We want to find the share of P replaced by Sb at which the shear modulus of Al5AsP4 (I-4) reaches 39.76 GPa, within 0.70 GPa. We answer this with calculations using MACE-MPA-0 in MACE 0.3.16. The runs are limited to 25, 50, 75 and 100 %.

At 50 %, the first run gives 34.52 GPa. That is too low. To find out which way to go, we make a second run at 25 %. The result is 40.12 GPa. This is within the tolerance of the target, so the search ends.